# TiPdGe (half-Heusler): adjusting pressure to reach a given lattice parameter a

This entry determines, by PBEsol calculations in Quantum ESPRESSO, the pressure at which TiPdGe (half-Heusler) attains a lattice parameter a of 5.78 Å within 0.01 Å. The available settings are limited to 0, 5, 10 and 20 GPa. No other settings can be run.

Beginning with 0 GPa, I get 5.89 Å. The value so far is too high. Since pressure usually shortens the lattice parameters, I move to 10 GPa, which gives 5.77 Å. The result falls inside the tolerance, and I stop the search at this point. Exactly 5.78 Å would, by interpolation between the runs, lie at about 9.17 GPa.